### Selecting among crystals that contain nitrogen by longitudinal speed of sound

We screened 13 crystals that contain nitrogen for a longitudinal speed of sound of 8.66 km/s, within 0.20 km/s, by calculating one candidate at a time with r2SCAN in the unnamed code. Each candidate is listed below together with its known mean atomic mass.

| candidate | mean atomic mass (u) |
|---|---|
| TaMo3N4 (P-6m2) | 65.6 |
| VN (WC type) | 32.5 |
| Al2InN3 (P-3m1) | 35.1 |
| VWN2 (Imm2) | 65.7 |
| YAlN2 (P4/mmm) | 36.0 |
| Si2N2O (Cmc2_1) | 20.0 |
| ScIn3N4 (P3m1) | 55.7 |
| Zr2TaNbN4 (P-6m2) | 64.0 |
| Ta4NbN5 (P-6m2) | 88.7 |
| TiMoN (I4_1md) | 52.6 |
| MgZr2IN3 (P4/mmm) | 53.7 |
| La3AlN (Pm-3m) | 91.5 |
| HfNbN2 (P-6m2) | 74.9 |

The selection relied on a trend observed earlier for crystals that contain nitrogen: where the mean atomic mass was higher, the longitudinal speed of sound was mostly lower.

For Ta4NbN5, calculated first, the longitudinal speed of sound came out as 7.13 km/s.

The value lay below the target, and the search moved to a lower mean atomic mass. The candidate VWN2, with a mean atomic mass of 65.7 u, gave 7.80 km/s.

A linear estimate from the last two results indicated a mean atomic mass of about 36.2 u. The nearest remaining candidate, YAlN2 (36.0 u), yielded 8.76 km/s.

This value fell within the tolerance, so the crystal was accepted and the search was concluded.